Among 13 crystals that contain thallium, I looked for one with a bulk modulus of 26.17 GPa, within 2.00 GPa, calculating one at a time with MACE-MPA-0 in MACE. The table below collects the mean nearest-neighbour distance of the candidates from earlier calculations.

| candidate | structure | mean nearest-neighbour distance (Å) |
|---|---|---|
| GaTlAsP | Ima2 | 2.489 |
| MnTlF3 | cubic perovskite | 2.342 |
| EuTlSeS | R3m | 2.993 |
| AlGaTlP3 | Imm2 | 2.426 |
| Ba2TlRuO6 | Fm-3m | 2.215 |
| TlAuP2 | R3m | 2.475 |
| Cs2TlMoF6 | Fm-3m | 2.443 |
| KTlAg6Se4 | Cm | 2.771 |
| TlCdSbS | R3m | 2.726 |
| AlGaTlP3 | P3m1 | 2.411 |
| GaTlCu2S4 | I-42m | 2.359 |
| Na3TlTe3 | Pm-3m | 3.174 |
| TlSbS3 | Pnma | 2.632 |

For crystals that contain thallium, previous results suggest that the mean nearest-neighbour distance and the bulk modulus mostly move in opposite directions. Candidates with a larger mean nearest-neighbour distance should therefore have a lower bulk modulus, and I chose on that basis.

The first candidate was TlCdSbS, and its bulk modulus came out as 39.34 GPa. The value was above the target. Going to a larger mean nearest-neighbour distance meant KTlAg6Se4, at 2.771 Å, which gave 27.24 GPa. That puts it within the tolerance, so I stopped the search with this crystal.